# Screening crystals of space group R3 by volume per atom

We looked for a crystal among 12 crystals of space group R3 whose volume per atom is 13.324 Å³, within 0.400 Å³, calculating one candidate at a time using LDA in VASP 6.6.1.

The table below gives the mean atomic mass of each candidate, which is known beforehand.

| candidate | mean atomic mass (u) |
|---|---|
| Li7TaS6 | 30.13 |
| Ag2SiTeO6 | 46.74 |
| Lu2AlGaO6 | 54.26 |
| Zr3Si3N8 | 33.57 |
| Os4Si3Ge | 114.73 |
| Co4Si3Ge | 49.08 |
| In4AgAu3 | 144.76 |
| ScAl5N6 | 21.99 |
| LuScTiGeO6 | 43.64 |
| Ni3PtSi4 | 60.44 |
| Sc2TiZnO6 | 29.92 |
| GaIn6Sb7 | 115.07 |

Among crystals of space group R3, a higher mean atomic mass has mostly gone with a larger volume per atom in earlier results, and the search uses this.

1. The search begins with In4AgAu3, which gives 20.067 Å³.
2. The result lies above the target. We therefore moved to a lower mean atomic mass and tried Os4Si3Ge (114.73 u), which gives 13.603 Å³.

This crystal meets the target of 13.324 Å³ and is the one we wanted. The search took two runs.